Task: find the pressure that brings the volume per atom of CsLiZnF4 (P4/mmm) to 13.905 Å³ (tolerance 0.100 Å³). Method: r2SCAN, program: the unnamed code. The calculations are restricted to the settings 0, 2, 4, 6 and 8 GPa.

First run: 0 GPa, result 16.144 Å³. With the value too high, the next setting is chosen on the side indicated by physics: pressure lowers the volume per atom. This gives 2 GPa, with the result 15.387 Å³.

The linear estimate from the last two runs is about 5.9 GPa. The next run is at the nearest setting, 6 GPa, and gives 14.344 Å³. A straight line through the last two runs reaches the target at about 7.7 GPa. The nearest available setting is 8 GPa, which gives 13.955 Å³. The deviation from the target 13.905 Å³ is within the tolerance. The search ends here.